## Search over shear strain between [100] and [010] for a target Fermi velocity of GaAlSb2 (Cm)

The question addressed is at which shear strain between [100] and [010] the Fermi velocity of GaAlSb2 (Cm) reaches 9.693 ×10⁵ m/s, within 0.007 ×10⁵ m/s. This is answered by r2SCAN calculations in VASP. The runs are limited to 0, +1.12, +2.25 and +3.38 %, and no other settings can be calculated.

A first run was made at 0 %, giving 9.756 ×10⁵ m/s.

Since the first run, at an extreme setting, gave a value that was too high, the settings on one side only are left. The next run is made with +1.12 %, giving 9.725 ×10⁵ m/s.

The linear estimate based on the last two runs is about +2.3 %. Since +2.25 % is the nearest available setting, it was chosen, giving 9.692 ×10⁵ m/s.

The tolerance is met, so the search is ended here.

For reference, the runs are tabulated below in the sequence in which they were performed.

| strain (%) | mean Fermi velocity (×10⁵ m/s) |
|---|---|
| 0 | 9.756 |
| 1.12 | 9.725 |
| 2.25 | 9.692 |